Finding the share of Se replaced by Te that gives ZrSnSe2S2 (single layer) a chosen lattice parameter b

The question is at which share of Se replaced by Te the lattice parameter b of ZrSnSe2S2 (single layer) reaches 6.6652 Å. A tolerance of 0.0200 Å is allowed. Calculations with PBEsol in VASP 6.6.1 answer it. The available settings are 0, 25, 50, 75 and 100 %. No others can be used.

The search begins at 75 %. This gives 6.8122 Å. The value is too high. With one run, the direction is unclear. We add a run at 100 %, with result 6.8727 Å. From the last two runs, a straight line gives about 14 %. We take 25 %, the nearest setting. It returns 6.6695 Å. The target of 6.6652 Å is met within the tolerance. The search stops here.

The next table gives each run from this solution in sequence.

| share replaced (%) | b (Å) |
|---|---|
| 75 | 6.8122 |
| 100 | 6.8727 |
| 25 | 6.6695 |